The task is to find which of 12 crystals that contain zirconium has a formation energy of -0.41 eV/atom, within 0.10 eV/atom. The formation energy is calculated for one candidate at a time with LDA in GPAW 26.7.0. Values of mean nearest-neighbour distance for each candidate, from earlier calculations, are listed below.

| candidate | mean nearest-neighbour distance (Å) |
|---|---|
| BaZr2PbO6 (Cm) | 2.129 |
| ZrCo6Si5Ge (P6mm) | 2.344 |
| ZrHf3Pb4S12 (Pm) | 2.541 |
| ZrTiGe2O6 (Fm-3m) | 2.090 |
| ZrN (rock salt) | 2.256 |
| ZrTiN2 (R-3m) | 2.154 |
| Zr3Ga3In2 (P-6m2) | 2.861 |
| ZrNi4Sn (F-43m) | 2.526 |
| Zr10SiSb6As (P-31m) | 2.785 |
| ZrZnAg2 (Heusler) | 2.784 |
| ZrSiO4 (I4_1md) | 1.797 |
| LuZrHf2 (Pmm2) | 3.096 |

The selection uses a trend from earlier results for crystals that contain zirconium: where the mean nearest-neighbour distance is larger, the formation energy is mostly higher.

The first candidate is ZrTiGe2O6. Its formation energy comes out as -2.33 eV/atom. Too low. Moving to a larger mean nearest-neighbour distance, the next run is Zr10SiSb6As (mean nearest-neighbour distance 2.785 Å), with a result of -0.94 eV/atom. A linear estimate from the last two results gives a mean nearest-neighbour distance of roughly 3.050 Å. The closest remaining candidate is LuZrHf2 (3.096 Å), with a result of 0.02 eV/atom. A straight line through the last two results puts the target at a mean nearest-neighbour distance of about 2.957 Å. Of the remaining candidates, Zr3Ga3In2 comes nearest (2.861 Å), and it gives -0.35 eV/atom. With this result the target of -0.41 eV/atom is met. This is the crystal sought.